Target Young's modulus of ZrB2 (P6/mmm): determination of the share of Zr replaced by Al

At which share of Zr replaced by Al does the Young's modulus of ZrB2 (P6/mmm) reach 452.4 GPa, within 10.0 GPa? Calculations with PBEsol in VASP 6.6.1 answer this. The choice of setting is restricted to 0, 33.3, 66.7 and 100 %.

The search begins at 100 %, giving 308.5 GPa. The first run used an extreme setting and gave a value that is too low, which leaves settings on one side only. The next is 66.7 %, giving 310.4 GPa.

The change went the right way but not far enough. At 33.3 %, further on, the result is 452.6 GPa. The target 452.4 GPa is met within the tolerance, which ends the search after three runs.